At which biaxial strain in the (001) plane does the volume per atom of YNiBi (half-Heusler) come to 22.225 Å³, to within 0.070 Å³? We answer this question with PET-OMat-S+D3(BJ) calculations in UPET. Calculations are available only at the following settings: -2, -1, 0, +1 and +2 %.

The first run, at −2 %, gives 21.189 Å³. As the value found so far is too low and stretching a crystal usually gives it more volume, the search continues with 0 %. The result at this setting is 21.855 Å³. From a linear estimate based on the last two runs, the target should be reached at about +1.1 %. The run at +1 %, the nearest possible setting, gives 22.202 Å³. This value is close enough to 22.225 Å³, and the search is complete after three runs.